For CdRh2Pb3 (Fmm2), the question is which share of Pb replaced by Ge gives a mean nearest-neighbour distance of 2.879 Å within 0.010 Å. It is answered with PBE calculations, run in SIESTA 5.4.2. The choice is limited to 0, 33.3, 66.7 and 100 %, since these are the only settings at which runs can be made.

A first run is made at 66.7 %. It gives 2.698 Å. This lies below the target. To see which way the value moves, a second run is made at 0 %, which gives 2.885 Å. This meets the target of 2.879 Å within the tolerance, and no further runs are needed. By interpolation between the runs, the setting for exactly 2.879 Å is about 2.1 %.